To find which of 8 crystals that contain bromine reaches a band gap of 4.951 eV to within 0.100 eV, candidates were calculated in turn using PBEsol as implemented in Elk.

The candidates are listed below together with their known mean atomic masses.

```
candidate,mean atomic mass (u)
AgBr (zinc blende),94
CsPbBr3 (cubic perovskite),116
TlBr (CsCl type),142
Cs2IBr (P4/mmm),118
LiBr (rock salt),43
NaBr (rock salt),51
CsCaI2Br (Pmmm),101
KBr (rock salt),60
```

The choice was guided by earlier results for crystals that contain bromine, in which a higher mean atomic mass usually accompanied a smaller band gap.

The first candidate is TlBr, whose band gap comes out as 1.590 eV. The value being too low, the search turns to KBr, which has a lower mean atomic mass (60 u). Its calculated value is 4.333 eV. The result lies below the target, and the search moves to a lower mean atomic mass. For LiBr (43 u) the calculation yields 4.982 eV. Its result meets the target of 4.951 eV within the tolerance, which identifies it as the crystal sought.